Here's a search through 15 crystals of 5 elements for a minimum direct gap of 3.85 eV (tolerance 0.10 eV). Each minimum direct gap is a PBEsol calculation in VASP, done one candidate at a time.

For each candidate, the mean atomic mass is already available:

```
candidate,structure,mean atomic mass (u)
Zn3HgTe2SeS,Cm,95.4
BaLiTiNbO6,F-43m,38.1
BaSrScBiO6,R3,57.5
BaAlGaH2O3,P-62c,35.5
ZnBe3Cd2Te3Se3,P31m,78.1
Cs2SnPbBr5Cl,Amm2,102.7
Ba3SrTaNbS9,P3m1,70.8
Li4TaV2BiO12,R3,35.6
CaZrHfPbO6,F-43m,61.3
Mg4SiGeSn2N8,P1,34.2
MgZrHfPbO6,I-4,59.7
BaGaBH2O3,P6_3/m,33.5
SrSiGePbO6,Pmmm,49.2
ZnCdGeSnO6,R3,46.5
Li2ZnGeSe2S2,Fmm2,46.7
```

Looking at earlier results for crystals of 5 elements, those with a higher mean atomic mass tend to have a smaller minimum direct gap. I used that to pick candidates. The first calculation is for ZnCdGeSnO6. It gives 1.60 eV. Since the result is below the target, I picked a crystal with a lower mean atomic mass, Mg4SiGeSn2N8 with 34.2 u, and got 1.82 eV. That's too low, so next is a crystal with a lower mean atomic mass: BaGaBH2O3, at 33.5 u. It gives 3.84 eV. This crystal fits 3.85 eV, which means the search is over after three runs.